We require a crystal, from 16 crystals that contain sodium, whose band gap is 1.050 eV (tolerance 0.100 eV). Each candidate is calculated in turn with VASP at the PBE level.

The formation energy of each candidate is known from earlier calculations and is listed below.

```
candidate,structure,formation energy (eV/atom)
NaGaCd2,F-43m,-0.04
Na2IrO3,C2/m,-1.21
NaAlS2,P3m1,-0.97
Na4IN,P-6m2,0.03
NaLiAg8Cl10,P-1,-0.72
KNaNbSbO6,F-43m,-2.04
NaLaZr2O6,Cmmm,-3.17
NaBS2,R3m,-0.30
KNa3Te2,P-4m2,-0.93
K5NaTe3,P-62m,-0.86
Na2PtAs2,Cmcm,-0.44
Na4PtO4,I4/m,-1.18
NaSn2BiO6,C2/m,-1.43
NaPdSi2,Cmcm,-0.22
Na2LaLuS4,C2/m,-1.84
Na2TiWO6,R3,-2.42
```

The selection draws on earlier results for crystals that contain sodium, in which a higher formation energy has mostly been accompanied by a smaller band gap.

1. We began with KNa3Te2, which gives 1.978 eV.
2. Being too high, this points towards a higher formation energy. The candidate NaGaCd2, with a formation energy of -0.04 eV/atom, gives 0.000 eV.
3. The last two results, joined by a straight line, point to a formation energy of about -0.51 eV/atom. Na2PtAs2, with -0.44 eV/atom, is the closest remaining candidate and gives 0.000 eV.
4. This is below the target, so a crystal with a lower formation energy was chosen next: K5NaTe3, whose formation energy is -0.86 eV/atom. It gives 1.116 eV.

This crystal meets the requirement, and no further candidates need checking.